Setting the share of Se replaced by Te for a given lattice parameter b of GeSnSe4 (single layer)

The question is at which share of Se replaced by Te the lattice parameter b of GeSnSe4 (single layer) reaches 6.770 Å, within 0.020 Å. It is answered by MACE-MPA-0 calculations in MACE. The runs are restricted to 0, 12.5, 62.5, 75 and 100 %.

First, 100 % is tried. This gives 6.936 Å. Too high a value was returned by the first run, made at an extreme setting. This left settings on a single side, of which 62.5 % was taken next. It gave 6.779 Å. Since the tolerance is satisfied, the search stops at this point, after two runs.